For AlP (zinc blende), we vary the biaxial strain in the (001) plane until the minimum direct gap matches 2.84 eV within 0.02 eV. All runs use PBE in GPAW. The available settings are limited to -1.6, -0.8, 0, +0.8 and +1.6 %.

The search begins at -1.6 %, which gives 3.14 eV. Since the first run starts from the edge of the range and gives too high a value, the search can only move one way. The run with -0.8 % follows and gives 3.11 eV. The value moves toward the target but does not reach it. We go further, to 0 %, and obtain 3.06 eV. The direction is right but the step too small, so the next run uses +0.8 % and gives 2.94 eV. The last two runs define a straight line that meets the target at about +1.47 %. We therefore calculate at +1.6 %, the nearest option, which gives 2.83 eV. This lies within the tolerance of the target, and the search ends here.